**Finding the pressure that gives Sc2AlGaO6 (P-6m2) a chosen volume per atom**

Which pressure gives Sc2AlGaO6 (P-6m2) a volume per atom of 10.25 Å³? A deviation of up to 0.04 Å³ is accepted. The volume per atom is calculated with PET-OMAD-S in UPET. Only 0, 4, 8, 12 and 16 GPa are open to calculation.

A first calculation at 0 GPa gives 10.66 Å³. Current value: too high. Because pressure lowers the volume per atom, we move to 8 GPa. Result: 10.26 Å³. That is within the tolerance, so no further run is needed. Total: two runs.